## Matching a target volume per atom within a set of crystals of space group I4/mcm

Which of 12 crystals of space group I4/mcm has a volume per atom of 11.2 Å³, within 1.0 Å³? We calculate the volume per atom with PET-MAD-S 1.6 in UPET 0.3.1, one candidate at a time.

We already have the mean atomic mass for all candidates. They are listed here.

```
candidate  mean atomic mass (u)
NaGaTe2                    87.0
Al2Cu                      39.2
CaTiO3                     27.2
RbInTe2                   113.9
GaTlSe2                   108.0
Na2Au                      81.0
CaMoO3                     36.8
Zr2Si                      70.2
Zr2Rh                      95.1
CsPbBr3                   116.0
Zr2Al                      69.8
Zr2Ni                      80.4
```

We use a trend from earlier results. In crystals of space group I4/mcm, the volume per atom is mostly larger when the mean atomic mass is higher.

First candidate: NaGaTe2. Result: 29.0 Å³.

Since the result is too high, we choose a crystal with a lower mean atomic mass. This is CaTiO3, at 27.2 u. Its result is 11.2 Å³.

That matches the target. The search stops here.